The task is to find which of 13 crystals that contain ruthenium has a mean nearest-neighbour distance of 2.1871 Å, within 0.0200 Å. The mean nearest-neighbour distance is calculated for one candidate at a time with LAK in VASP 6.6.1. The mean atomic mass of each candidate is already known and is listed below.

```json
[
  {"candidate": "BaSrRu2O6", "structure": "P4/mmm", "mean atomic mass (u)": 52.3},
  {"candidate": "Al2NiRu", "structure": "P4/mmm", "mean atomic mass (u)": 53.4},
  {"candidate": "RuAs2", "structure": "Pnnm", "mean atomic mass (u)": 83.6},
  {"candidate": "RuO2", "structure": "rutile", "mean atomic mass (u)": 44.4},
  {"candidate": "TaRuAs", "structure": "half-Heusler", "mean atomic mass (u)": 119.0},
  {"candidate": "IrRuSiGe", "structure": "P4mm", "mean atomic mass (u)": 98.5},
  {"candidate": "Fe2RuSn", "structure": "F-43m", "mean atomic mass (u)": 82.9},
  {"candidate": "BaRuO3", "structure": "cubic perovskite", "mean atomic mass (u)": 57.3},
  {"candidate": "BaRu2P2", "structure": "I4/mmm", "mean atomic mass (u)": 80.3},
  {"candidate": "VRu", "structure": "CsCl type", "mean atomic mass (u)": 76.0},
  {"candidate": "CoIrRuW", "structure": "Pmmm", "mean atomic mass (u)": 134.0},
  {"candidate": "Ru4BiP", "structure": "P4mm", "mean atomic mass (u)": 107.4},
  {"candidate": "Ba2LaRuO6", "structure": "P-1", "mean atomic mass (u)": 61.1}
]
```

The selection uses a trend from earlier results for crystals that contain ruthenium: where the mean atomic mass is higher, the mean nearest-neighbour distance is mostly larger. First run: Al2NiRu, with a mean nearest-neighbour distance of 2.5605 Å. Since the value is above the target, RuO2 is chosen next for its lower mean atomic mass of 44.4 u. It yields 1.9568 Å. Fitting a straight line to the last two points, the target corresponds to a mean atomic mass near 47.8 u. BaSrRu2O6, at 52.3 u, is the nearest candidate left and yields 2.1714 Å. This crystal is the one sought, and the search ends.